Here we ask which of 10 films with (11-20) faces comes within 0.08 eV of an electron affinity of 4.11 eV. Calculations with PBEsol in SIESTA are run for one candidate after another. The structures used here come from an earlier relaxation with PBE.

Earlier calculations provide the band gap of every candidate, as listed here.

| candidate | crystal structure | film | band gap (eV) |
|---|---|---|---|
| Ga5SbAs4(11-20) | R3m | 4.1 Å | 1.470 |
| Ga3AlN4(11-20) | P3m1 | 4.8 Å | 1.371 |
| In4P3N(11-20) | R3m | 6.1 Å | 0.568 |
| MgZrO3(11-20) | R3c | 10.7 Å | 3.752 |
| Mg2SeS(11-20) | P3m1 | 6.2 Å | 2.900 |
| GaInAsN(11-20) | P3m1 | 7.4 Å | 0.324 |
| YAlO3(11-20) | R-3c | 8.0 Å | 3.876 |
| GaInAsP(11-20) | R3m | 6.2 Å | 0.541 |
| CsKPtBr3Cl3(11-20) | R3m | 7.5 Å | 1.738 |
| Si6GeC(11-20) | P3m1 | 3.7 Å | 0.743 |

We can use what earlier results tell us about films with (11-20) faces. In these, the ones with a larger band gap mostly have a smaller electron affinity, and this steers the search. The search opens with MgZrO3(11-20), whose calculated electron affinity is 2.64 eV. The value lies below the target, so we turn to Ga5SbAs4(11-20), whose band gap of 1.470 eV is smaller. It comes out at 3.64 eV. From a straight line through the previous two results, the target should sit at a band gap near 0.397 eV. The best match left is GaInAsN(11-20), whose band gap is 0.324 eV, and it gives 4.35 eV. A linear estimate from the last two results suggests a band gap of roughly 0.711 eV. Si6GeC(11-20), with 0.743 eV, is the nearest candidate left, and its result is 4.31 eV. We are too high, which points to a crystal with a larger band gap. With 1.371 eV, Ga3AlN4(11-20) fits, and it gives 4.11 eV. That makes this crystal the one we wanted, and the search is done.